I looked for one of 8 films with (001) faces with an ionisation energy of 5.0 eV within 0.1 eV, calculating the candidates one by one with r2SCAN+D4 in VASP 6.6.1. I should mention that the crystal structures were relaxed beforehand with r2SCAN, not with the method used here. The candidates' band gaps, from calculations done earlier, are set out in this table:

| candidate | crystal structure | film | band gap (eV) |
|---|---|---|---|
| NaHS(001) | P2_1/m | 11.6 Å | 3.98 |
| MgH2(001) | rutile | 13.5 Å | 3.95 |
| NaMgSb(001) | P4/nmm | 7.6 Å | 1.77 |
| CsI(001) | rock salt | 7.8 Å | 4.60 |
| InAs(001) | Pa-3 | 11.1 Å | 0.62 |
| LiInSi2O6(001) | C2/c | 10.1 Å | 2.23 |
| YbTe(001) | rock salt | 12.5 Å | 1.94 |
| BaCeO3(001) | Pnma | 12.4 Å | 2.30 |

For films with (001) faces, previous results suggest that where the band gap is larger, the ionisation energy is mostly higher too. I let that guide the search.

1. First up was NaHS(001), at 5.5 eV.
2. Being above the target, this pointed towards a smaller band gap, so I took MgH2(001) next, with a band gap of 3.95 eV, and got 5.6 eV.
3. With MgH2(001) the search went backwards, despite the rule of thumb, so the band gap evidently isn't everything. With the result too high, I turned to BaCeO3(001), which has a smaller band gap (2.30 eV), and obtained 5.3 eV.
4. Drawing a straight line through the two latest results gives about 0.65 eV for the band gap. InAs(001), at 0.62 eV, is the nearest of the remaining crystals, and its result was 5.0 eV.

This crystal fits the target, so no further candidates needed checking.